The target is a film height of 6.075 Å for ReWO6 (single layer), within 0.010 Å. We calculate with r2SCAN in the unnamed plane-wave code to locate the biaxial strain in its plane that gives it. Runs are available at 0, +1.2, +2.4 and +4.8 % and at no other setting.

Our first run uses 0 % and returns 6.271 Å. The opening run at the edge of the range returns a value above the target. That leaves settings on one side only, and +1.2 % comes next, with a result of 6.213 Å.

The linear estimate from the last two runs points to about +4.1 %, so we run at +4.8 %, the closest available setting. It yields 6.070 Å. That meets the target of 6.075 Å within the tolerance, and the search stops after three runs.